A minimum direct gap of 0.320 eV, with a tolerance of 0.050 eV, is to be found among 11 crystals of space group Pm. Each candidate is calculated separately with LDA in Quantum ESPRESSO. The crystal structures had been relaxed beforehand with PBE+D3(BJ), a different method from the one used here.

The known values of mean atomic mass for all candidates are given in the following table.

```
candidate    mean atomic mass (u)
WMoS4                          68
ZrHfSe2S2                      82
HfSeS                          97
ScVAs2Br2                      68
Ga4Te2SeS                      81
Ga8Te3Se3S2                    78
NbAlBr2N2                      51
In4Te2SeS                     103
W4Se7S                        110
Al4Te2SeS                      59
TaVSe5                         90
```

For crystals of space group Pm, earlier results show that a higher mean atomic mass mostly goes with a smaller minimum direct gap. This was used to guide the choice.

The first candidate is Ga4Te2SeS, for which a minimum direct gap of 0.432 eV is obtained. As the result is above the target, ZrHfSe2S2 was chosen next for its higher mean atomic mass (82 u). This gives 0.522 eV. Against expectation from mean atomic mass, the result for ZrHfSe2S2 is further off. Thus mean atomic mass is not all that counts, and the search proceeds. As the result is above the target, TaVSe5 was chosen next for its higher mean atomic mass (90 u). This gives 0.424 eV. Taking the last two results as a straight line, the target corresponds to a mean atomic mass of roughly 98 u. HfSeS (97 u) is the nearest remaining candidate, and 0.324 eV is obtained for it. The result lies within tolerance, so this is the crystal being searched for.